Screen of crystals that contain oxygen by Young's modulus

For 11 crystals that contain oxygen, the question is which one has a Young's modulus of 78.87 GPa, give or take 6.00 GPa. The Young's modulus of each candidate is calculated in turn with MACE-MPA-0+D3(BJ) in MACE.

Listed below is the formation energy of the candidates, as found in earlier calculations.

| candidate | formation energy (eV/atom) |
|---|---|
| Sr2Ca2As2O (I4/mmm) | -1.65 |
| Al2GaInCu4O8 (P2/m) | -1.75 |
| Zr3Hf3Ge2O16 (C2) | -3.25 |
| LaScAl2O6 (P4/mmm) | -3.34 |
| ScZn2Ga3O8 (R-3m) | -2.25 |
| LuNbSi2O8 (I-4m2) | -3.12 |
| CaZrO3 (cubic perovskite) | -3.29 |
| Mg3CdO4 (Amm2) | -2.36 |
| CaAlGa3O7 (P1) | -2.54 |
| Si2CO6 (C2) | -2.31 |
| MgZnSn2O6 (R3) | -2.05 |

Guided by earlier results for crystals that contain oxygen, the search assumes that a higher formation energy mostly means a lower Young's modulus.

First in line is CaZrO3, with a Young's modulus of 210.42 GPa.

Too high. The search turns to MgZnSn2O6, whose formation energy of -2.05 eV/atom is higher, and finds 169.03 GPa.

With the result too high, Sr2Ca2As2O follows, having a higher formation energy of -1.65 eV/atom. It gives 82.96 GPa.

With this result, the search has found its crystal.